**Control of the density of SnS2 (CdI2 type) by biaxial strain in the (0001) plane**

We determine, with PBE+rVV10L in VASP, the biaxial strain in the (0001) plane at which SnS2 (CdI2 type) attains a density of 4.44 g/cm³ to within 0.01 g/cm³. The accessible settings are restricted to -3, -2, -1 and 0 %.

The run at -1 % returns 4.33 g/cm³.
The current value is too low, and stretching a crystal usually lowers its density. The search therefore moves to -2 %, with 4.39 g/cm³.
A linear estimate from the last two runs points to about -2.8 %. We run the nearest setting, -3 %, and obtain 4.44 g/cm³.
This is within tolerance of the target, and no further runs are needed.